**A worked search: maximum zone-centre phonon frequency without LO shift across crystals of space group Pmm2**

In this example we search 15 crystals of space group Pmm2 for one with a maximum zone-centre phonon frequency without LO shift of 338.00 cm⁻¹, within 20.00 cm⁻¹. Each candidate's maximum zone-centre phonon frequency without LO shift is calculated in turn with MACE-MPA-0 in MACE. From earlier calculations we already know the mean nearest-neighbour distance of each candidate:

| candidate | mean nearest-neighbour distance (Å) |
|---|---|
| ZrCu6W | 2.579 |
| Mg2CdPb | 3.139 |
| FeCo2Ni4Au | 2.515 |
| Ba2Ge2SO5 | 2.074 |
| Na2TaNbO6 | 2.062 |
| TiAl4Co2Mo | 2.563 |
| Al6Co2NiCuRh2 | 2.498 |
| ZrHf2CrN4 | 2.186 |
| KNb2BiO6 | 2.150 |
| LiScHf2O6 | 2.010 |
| KLuZr2O6 | 2.115 |
| TaPtIrW | 2.774 |
| TaNbCo5Ru | 2.589 |
| ZrNbPb2O6 | 2.109 |
| Ni2SiGe | 2.374 |

Among crystals of space group Pmm2, a larger mean nearest-neighbour distance has mostly gone with a lower maximum zone-centre phonon frequency without LO shift in earlier results, and this helps us decide what to try next.

1. Our first calculation is for ZrNbPb2O6, and it gives 619.92 cm⁻¹.
2. That is too high, so we pick a crystal with a larger mean nearest-neighbour distance: FeCo2Ni4Au, whose mean nearest-neighbour distance is 2.515 Å. It gives 240.32 cm⁻¹.
3. A straight line through the last two results puts the target at a mean nearest-neighbour distance of about 2.411 Å. Of the crystals left, Ni2SiGe comes nearest, with 2.374 Å, and it gives 323.33 cm⁻¹.

This is close enough, so this crystal is our answer after three runs.